For PbSnS2 (Amm2), the question is what number of layers gives a band gap of 0.922 eV, within 0.080 eV. Runs at different settings were calculated in VASP with r2SCAN+rVV10. No settings other than 1, 2, 3 and 5 layers can be used in the calculations.

Starting at 5 layers, the calculated value is 0.000 eV. Since the first result was too low and it came from the setting at the very end of the range, the search had to move in the only direction left. This led to 3 layers, which gave 0.302 eV.

The last step went the right way but not far enough, so the next run goes further, to 2 layers. This gives 0.934 eV. Since this lies within the tolerance, no further runs are needed.